### Screening crystals of space group Pmn2_1 for a chosen volume per atom

I look among 11 crystals of space group Pmn2_1 for one with a volume per atom of 8.14 Å³, to within 0.70 Å³. Each candidate is calculated in turn with PBE in VASP 6.6.1.

I already have the mean atomic mass for each of them:

| candidate | mean atomic mass (u) |
|---|---|
| GaInAsP | 72.61 |
| MgMnTe2 | 83.61 |
| VWO4 | 49.80 |
| NbWO4 | 56.79 |
| FeNiB2 | 34.04 |
| ZrTiPt2Si2 | 97.57 |
| NbVSe5 | 76.96 |
| ScNbSi2 | 48.51 |
| TaWO4 | 71.46 |
| TiPtSiGe | 85.92 |
| TiCo2MoSi2 | 52.98 |

Earlier results for crystals of space group Pmn2_1 show that those with a higher mean atomic mass mostly have a larger volume per atom. I use this to choose the next candidate.

1. First candidate: MgMnTe2. Its volume per atom comes out as 33.26 Å³.
2. Too high. I switch to a lower mean atomic mass, choosing FeNiB2 at 34.04 u: 7.92 Å³.

This is the crystal sought. Search finished after two runs.